This search varies the biaxial strain in the (0001) plane for GaIn3O6 (R3). The target is a minimum direct gap of 3.215 eV, give or take 0.020 eV. The calculations use PBE0@PBE in GPAW 26.7.0. Structure relaxation was done separately, with PBE. Calculations can be done for 0, +1, +2 and +3 % and for no other setting.

The search begins with a run at +1 %, which gives 3.324 eV. This is too high. One run does not show which way to go. A second run at +3 % gives 3.082 eV. By a linear estimate, the target lies at about +1.9 %. The next run is at +2 %, the nearest available setting. It yields 3.227 eV. This is close enough to the target of 3.215 eV. The search is complete.